This search concerns CsFeS2 (Immm). We want its strain normal to the plane to come to 1.33 %, within 0.30 %, by choosing the biaxial strain in the (001) plane. Each setting is calculated with SevenNet-0 in SevenNet. Only a fixed set of settings is available. These are -3, -1.5, +1.5 and +3 %.

We begin with +3 %. This gives −2.08 %. So far the result is too low. Since a crystal that is stretched in a plane usually gets thinner across it, we move to +1.5 %. The result is −1.12 %. Draw a straight line through the last two results. It meets the target near −2.3 %. The closest setting we can use is −3 %, which gives 3.58 %. The last two runs give a linear estimate of about −0.8 %. The nearest available setting is −1.5 %. There we get 1.52 %. 1.52 % at −1.5 % is within the tolerance. The search is complete after four runs.

The table below lists all runs described above, in the order in which they were made.

```json
[
  {"strain (%)": 3, "normal strain (%)": -2.08},
  {"strain (%)": 1.5, "normal strain (%)": -1.12},
  {"strain (%)": -3, "normal strain (%)": 3.58},
  {"strain (%)": -1.5, "normal strain (%)": 1.52}
]
```